Finding the biaxial strain in its plane at which Mo2TeS3 (single layer) reaches a target mean nearest-neighbour distance

This section seeks the biaxial strain in its plane that brings the mean nearest-neighbour distance of Mo2TeS3 (single layer) to 2.456 Å, within 0.003 Å. The calculations are done with Stillinger-Weber in LAMMPS. Only the settings -3, -1.5, 0, +1.5 and +3 % were available for the runs.

Starting at +3 %, the calculation gives 2.472 Å.

It is known that stretching a crystal usually moves its atoms apart. With the present value too high, the next run therefore uses 0 %, which yields 2.439 Å.

Linear estimation from the last two runs gives about +1.5 %. Of the available settings, +1.5 % lies nearest, and it yields 2.456 Å.

Here the tolerance is met, and the search stops after three runs in total.